The strain along [100] under uniaxial stress is varied until the volume per atom of Ba2ZrNbO6 (P4/mmm), calculated with MACE-MPA-0 in MACE, lies within 0.020 Å³ of 14.794 Å³. The choice is limited to -2, -1, 0, +1 and +2 %, since runs are possible only there.

The first result, at +2 %, is 15.032 Å³.

0 % comes next and gives 14.871 Å³. It was chosen because the value so far is too high and stretching a crystal usually gives it more volume.

A linear estimate from the last two runs puts the target near −1.0 %. The closest available setting is −1 %, which gives 14.792 Å³.

That lies close enough to the target of 14.794 Å³, and the search stops here.

For reference, the runs are listed below in the order they were made.

| strain (%) | volume per atom (Å³) |
|---|---|
| 2 | 15.032 |
| 0 | 14.871 |
| −1 | 14.792 |